To find where the strain normal to the plane of AlNi (CsCl type) equals −0.42 % within 0.08 %, we vary the biaxial strain in the (111) plane and calculate each setting with EAM in LAMMPS 22 Jul 2025. We compute this quantity only at -1.6, -0.8, +0.8 and +1.6 %.

At −0.8 %, the calculation yields 0.41 %.

Because a crystal that is stretched in a plane usually gets thinner across it and the present value is too high, we choose +0.8 % as the next setting. It gives −0.37 %. This run satisfies the tolerance and completes the search.